# Which of the crystals of two elements has the wanted mean nearest-neighbour distance

Question: which of 15 crystals of two elements has a mean nearest-neighbour distance of 2.064 Å, within 0.040 Å? The mean nearest-neighbour distance is calculated with RPBE in VASP 6.6.1, one candidate at a time.

For every candidate, the mean atomic mass is already known. It is listed below.

```
candidate,structure,mean atomic mass (u)
SrSi2,P6/mmm,48
AlCo,P4/nmm,43
ZnAu,CsCl type,131
HfN,rock salt,96
TiC,P6_3mc,30
InN,rock salt,64
VO2,P4_2/mnm,28
ZrSi,Pnma,60
CdTe,rock salt,120
GePb,zinc blende,140
ZrHf,Cmmm,135
SnC,zinc blende,65
NbMo,Cmmm,94
W7Mo,C2/m,173
Pt2Si3,P6_3/mmc,95
```

Earlier results for crystals of two elements show that a higher mean atomic mass mostly goes with a larger mean nearest-neighbour distance. This guides the choice. The first candidate is Pt2Si3. Its mean nearest-neighbour distance is 2.488 Å. Above the target. A lower mean atomic mass is needed, so AlCo comes next, with 43 u. Its result is 2.448 Å. Too high. Next is a crystal with a lower mean atomic mass, VO2 at 28 u. Result: 1.937 Å. A linear estimate from the last two results gives a mean atomic mass of about 32 u. The nearest candidate left is TiC (30 u). Result: 2.064 Å. This is the crystal searched for. The search ends.